Among 12 crystals of four elements, we seek one with a minimum direct gap of 0.886 eV, allowing a deviation of 0.200 eV. Each candidate is calculated separately with HSE06, using VASP 6.6.1. The geometries come from an earlier relaxation with r2SCAN and were kept as they were for the present calculations.

The table below gives the mean atomic mass of each candidate, which was already known before the search began.

| candidate | structure | mean atomic mass (u) |
|---|---|---|
| GeSn4Te4Se | R3m | 114 |
| Mg4TiSnO8 | F-43m | 28 |
| LaAlBi2O6 | Pmn2_1 | 68 |
| Sr6BiSbN2 | Fm-3m | 88 |
| Mg2GaCuSe4 | I-42m | 62 |
| TiSi2GeO8 | Immm | 25 |
| KScHf2O6 | Amm2 | 54 |
| LaLu2AlO6 | Pmn2_1 | 61 |
| ZnHgTeS | P3m1 | 106 |
| Li2Cu2TeSe | P4mm | 58 |
| TaNbIn2O8 | P2 | 53 |
| MgSc2GeO6 | P2_1/c | 28 |

Since earlier results for crystals of four elements show that those with a higher mean atomic mass mostly have a smaller minimum direct gap, the mean atomic mass served as a guide in choosing the next candidate.

1. A first calculation, for MgSc2GeO6, returns 6.365 eV.
2. Being above the target, this calls for a higher mean atomic mass. The next candidate is therefore ZnHgTeS, whose mean atomic mass of 106 u leads to 0.586 eV.
3. Being below the target, this calls for a lower mean atomic mass. The next candidate is therefore LaAlBi2O6, whose mean atomic mass of 68 u leads to 3.184 eV.
4. To bring the value down, the search turns to Sr6BiSbN2, which has a higher mean atomic mass of 88 u. Its result is 0.958 eV.

With this the search ended, since this crystal meets the target of 0.886 eV, after four runs in total.